**Tuning Na2LiSbO4 (P-6m2) to a wanted maximum zone-centre phonon frequency without LO shift by varying the biaxial strain in the (0001) plane**

To find the biaxial strain in the (0001) plane that brings the maximum zone-centre phonon frequency without LO shift of Na2LiSbO4 (P-6m2) to 793.7 cm⁻¹ (within 0.8 cm⁻¹), I ran a series of MACE-MPA-0 calculations with MACE. The choice is limited to -1, -0.5, 0, +0.5 and +1 %, so any answer has to be one of those.

I started at 0 %, which gives 789.5 cm⁻¹. Too low, but a single run doesn't show the trend. A second run at +0.5 % gives 785.7 cm⁻¹. From the last two results, a straight line hits the target at roughly -0.55 %. The nearest setting, -0.5 %, gives 793.3 cm⁻¹. The result is within the tolerance around the target, which ends the search after three runs.